Our task is to find the biaxial strain in the (001) plane that brings the volume per atom of CoGe2 (rutile) to 16.04 Å³, within 0.03 Å³. Each trial is a calculation with HSEsol+SOC, run in the unnamed code. The choice is restricted. Runs are possible at 0, +1, +2 and +3 %, and not at values in between.

At 0 %, the starting point, the value comes out as 15.82 Å³. Here the result is too low. Since stretching a crystal usually gives it more volume, we can tell where to look rather than guess. The next run uses +1 %, and it yields 15.94 Å³. A straight line through the last two runs reaches the target at about +1.8 %. The nearest available setting is +2 %, which gives 16.10 Å³. No setting gives a result within the tolerance. The target, 16.04 Å³, lies between the results for the neighbours +1 % and +2 %. The closer of these is +2 %, at 16.10 Å³. If we interpolate linearly, the target would be reached at about +1.6 %.

The table below lists every run described above, in the order in which it was made.

```
strain (%)  volume per atom (Å³)
0                          15.82
1                          15.94
2                          16.10
```